### Setting the formation energy of NaCu4S4 (P-3m1) by adjusting the share of S replaced by Se

I want the share of S replaced by Se at which NaCu4S4 (P-3m1) has a formation energy of −0.414 eV/atom, to within 0.008 eV/atom. To find it, I run r2SCAN calculations in GPAW. I can only carry out calculations at 0, 25, 50, 75 and 100 % and at no other setting.

My first calculation is at 0 %, and the result is −0.494 eV/atom. I began with the setting at the end of the range. The value there is too low, so the remaining candidates all lie on one side, and I continue with 50 %, which gives −0.429 eV/atom. Since the last step helped but did not reach the target, I go further, to 100 %. The result is −0.390 eV/atom. I draw a straight line through the last two results. It meets the target near 69 %, so I run at 75 %, the closest setting, and get −0.391 eV/atom. The results for 50 % and 75 % lie on either side of the target of −0.414 eV/atom, and there is no setting between them. Neither is within the tolerance. The closer one is 50 %, with −0.429 eV/atom. By linear interpolation the target corresponds to about 60 %.